For Sc6InN7 (Immm), we search for the pressure that brings the mean nearest-neighbour distance to 2.222 Å within 0.002 Å. Each run is a MACE-MPA-0 calculation in MACE. Only the settings 0, 3, 6, 9 and 12 GPa can be computed, and the search is restricted to these values.

The search begins at 12 GPa, with a result of 2.205 Å. The result so far is too low, and pressure usually brings the atoms closer together. On that basis the search continues with 9 GPa, which returns 2.214 Å. A straight line through the last two runs reaches the target at about 6.3 GPa. The nearest available setting is 6 GPa, which gives 2.223 Å. The result lies within the tolerance, which completes the search after three runs.

For reference, every run is collected in the following table in the order it was carried out.

| pressure (GPa) | mean nearest-neighbour distance (Å) |
|---|---|
| 12 | 2.205 |
| 9 | 2.214 |
| 6 | 2.223 |